Using PET-MAD-S 1.6+D3(BJ) in UPET, we look for the biaxial strain in the (100) plane that brings the mean nearest-neighbour distance of VInN2Cl2 (Cm) to 2.055 Å, within 0.001 Å. We can run calculations at -3, -2, -1 and 0 % and at no other settings.

The search begins with a run at 0 %, giving 2.061 Å.

As stretching a crystal usually moves its atoms apart, and the result so far is too high, -2 % is tried next. It yields 2.050 Å.

Drawing a straight line through the last two results puts the target at roughly -1.1 %. We therefore run at -1 %, the closest setting available, and get 2.055 Å.

The target is reached at -1 %, with a value of 2.055 Å. The search took three runs.